Crystals that contain antimony with a prescribed density

Among 12 crystals that contain antimony, one with a density of 6.680 g/cm³, within 0.100 g/cm³, is sought. Candidates are calculated one at a time with PBE in VASP 6.6.1. The candidates and their known mean atomic mass are these:

```
candidate,structure,mean atomic mass (u)
SbP,P4/mmm,76.4
Ag3Sb2,P6/mmm,113.4
BiSb2O2,P4/mbm,96.9
In3Sb2As,P6_3mc,110.5
Zr4Sb,P4/nbm,97.3
Sc2BSb3,Cmc2_1,77.7
SbS3,P6/mmm,54.5
ScBSbP3,P4/mmm,45.1
Cs2ZnSbCl6,Fm-3m,66.6
Ge2Sb2Se,P-6m2,93.6
Ge2Sb,CdI2 type,89.0
LaPdSb4,P4/mmm,122.1
```

In crystals that contain antimony, as earlier results show, the density mostly rises with the mean atomic mass, being higher where the mean atomic mass is higher, and the choice follows this.

1. For LaPdSb4, the first candidate, the density comes out as 6.977 g/cm³.
2. Since the result lies above the target, the next candidate should have a lower mean atomic mass. The choice is Ag3Sb2 (113.4 u), giving 7.269 g/cm³.
3. Contrary to the rule of thumb, Ag3Sb2 lies further from the target, which shows that the mean atomic mass does not decide alone. The search continues. Since the result lies above the target, the next candidate should have a lower mean atomic mass. The choice is BiSb2O2 (96.9 u), giving 6.393 g/cm³.
4. A linear estimate from the last two results places the target near a mean atomic mass of 102.3 u. The closest remaining candidate is Zr4Sb (97.3 u), which gives 6.612 g/cm³.

The result meets the target of 6.680 g/cm³ within the tolerance, so this is the crystal sought.